The aim is to find the pressure at which HfSnO4 (P-4m2) has a mean nearest-neighbour distance of 2.025 Å, within 0.001 Å. The mean nearest-neighbour distance is calculated with PET-MAD-S 1.6 in UPET. The settings at which a run can be performed are 0, 3, 6, 9 and 12 GPa, and no intermediate values are available.

A first calculation at 0 GPa gives 2.035 Å. 6 GPa is chosen next because the value so far is too high and pressure usually brings the atoms closer together. It gives 2.030 Å. A straight line through the two latest results gives about 12.0 GPa. The nearest setting that can be used is 12 GPa. It gives 2.025 Å. This meets the target of 2.025 Å within the tolerance, and the search is complete after three runs.